Crystals that contain copper: screening for a target density

Among 13 crystals that contain copper, we look for a density of 3.68 g/cm³ within 0.30 g/cm³, running r2SCAN calculations in the unnamed plane-wave code for one candidate at a time. Below, we list the mean atomic mass of each candidate, available before the search.

| candidate | mean atomic mass (u) |
|---|---|
| Al3NiCuRu (Cmcm) | 51 |
| TmInCu2 (Heusler) | 103 |
| InCuAu2 (P-6m2) | 143 |
| TaNbCo3Cu3 (P-6m2) | 80 |
| CuRh2 (I4/mmm) | 90 |
| GaCuTeSe (P4/mmm) | 85 |
| LiTaCu2Se4 (P-42m) | 79 |
| CuPbAs (P4_2/mmc) | 115 |
| Sr2CoCu2S2O2 (I4/mmm) | 51 |
| Cu2SnO3 (Imm2) | 49 |
| InCuO (P-42m) | 65 |
| CuPt4Ir (I422) | 173 |
| Na12CuAgAu2O8 (Amm2) | 40 |

The choice follows a trend from earlier results for crystals that contain copper: where the mean atomic mass is higher, the density is mostly higher.

1. First we calculate CuRh2 and obtain 11.36 g/cm³.
2. Too high. We therefore turn to Na12CuAgAu2O8, whose mean atomic mass is lower at 40 u, and obtain 3.83 g/cm³.

This crystal meets the criterion, and the search closes.